The task: find the strain along [001] under uniaxial stress at which Si2GeSnO8 (P1) has a volume per atom of 17.54 Å³, to within 0.01 Å³. Each run is a PET-OMat-S calculation in UPET. Keep in mind that runs can be done at -0.8, 0, +0.8 and +1.6 % and nowhere in between.

A first run at 0 % gives 17.63 Å³. So far the result is too high. We know that stretching a crystal usually gives it more volume, so we move to -0.8 % and get 17.54 Å³. This is within the tolerance, so the search stops here.